Finding the biaxial strain in the (001) plane that gives Si3Ge5 (P-43m) a chosen density

This record follows a search for the biaxial strain in the (001) plane that brings the density of Si3Ge5 (P-43m) to 4.148 g/cm³, within 0.005 g/cm³. All runs used PBE in GPAW. Keep in mind that runs exist for -1, -0.5, 0, +0.5 and +1 % only.

A first calculation at 0 % yields 4.122 g/cm³. We know that stretching a crystal usually lowers its density. With the value too low, the next run uses −1 % and gives 4.175 g/cm³. A straight line through the two latest points meets the target at roughly −0.49 %, so the next run is at the nearest available setting, −0.5 %. It yields 4.148 g/cm³. The result lies within the tolerance, and no further runs are needed.

All runs mentioned above appear in the table below, listed in the order in which they were made.

```
strain (%)  density (g/cm³)
0                     4.122
−1                    4.175
−0.5                  4.148
```